I tried to identify which of 9 crystals that contain aluminium has an effective electron mass matching 0.317 mₑ within 0.010 mₑ. For this I ran LDA calculations in CP2K 2026.2, one candidate at a time.

Earlier calculations give the minimum direct gap for every candidate. I list them below.

| candidate | structure | minimum direct gap (eV) |
|---|---|---|
| YScAl2O6 | P-3m1 | 4.425 |
| AlGa2SbP2 | I-4m2 | 0.505 |
| AlGaAg2S4 | I-4 | 1.300 |
| AlGaIn2AsP3 | Amm2 | 0.678 |
| Al2GaIn2As5 | Imm2 | 0.547 |
| AlGa2N3 | I-4m2 | 2.582 |
| GaAl3N4 | P-43m | 3.416 |
| Sc2AlGaSe6 | R3 | 1.156 |
| YScAl2N4 | Cm | 1.642 |

Earlier results for crystals that contain aluminium show that those with a larger minimum direct gap mostly have a larger effective electron mass. I used this to guide my choice. I started with AlGaIn2AsP3, which gave 0.087 mₑ. The value was too low. I therefore picked AlGa2N3, with a larger minimum direct gap of 2.582 eV, and got 0.232 mₑ. A straight line through the last two results puts the target at a minimum direct gap of about 3.698 eV. Of the candidates left, GaAl3N4 (3.416 eV) comes nearest, and it gave 0.401 mₑ. In the end, the search gave no crystal in the range I needed. My results and the search rule placed the wanted minimum direct gap between 2.582 eV and 3.416 eV, and none of the candidates still open to me has a value there. The nearest result I obtained belongs to GaAl3N4, with 0.401 mₑ.